Finding a crystal with a chosen band gap among crystals of space group R-3m

The question is which of 13 crystals of space group R-3m has a band gap of 5.6 eV, to within 0.2 eV. To answer it, we calculate the band gap candidate by candidate, using PBE+D3 in GPAW.

The table below lists the mean atomic mass of each candidate, which we already know.

| candidate | mean atomic mass (u) |
|---|---|
| MgI2 | 92.7 |
| AuSn | 157.8 |
| Sb2TeSe2 | 105.8 |
| MgBr2 | 61.4 |
| Sb2S3 | 67.9 |
| Sb2Se3 | 96.1 |
| CdCl2 | 61.1 |
| Cu2Se | 68.7 |
| Sb2Te3 | 125.3 |
| Bi2Te3 | 160.2 |
| MgCl2 | 31.7 |
| Cu2S | 53.1 |
| MgF2 | 20.8 |

Here is a helpful pattern from earlier results: among crystals of space group R-3m, the band gap mostly falls as the mean atomic mass rises. So we let the mean atomic mass guide our choice. We start with Sb2TeSe2. Its band gap comes out as 0.2 eV. The value is below the target. We move to a lower mean atomic mass and pick MgF2, with 20.8 u, which gives 6.7 eV. With a straight line through the last two results, the target should be at a mean atomic mass of about 35.2 u. Nearest to that among the rest is MgCl2, at 31.7 u, which gives 5.5 eV. This is the one we were after, with the target of 5.6 eV met, and the search ends after three runs.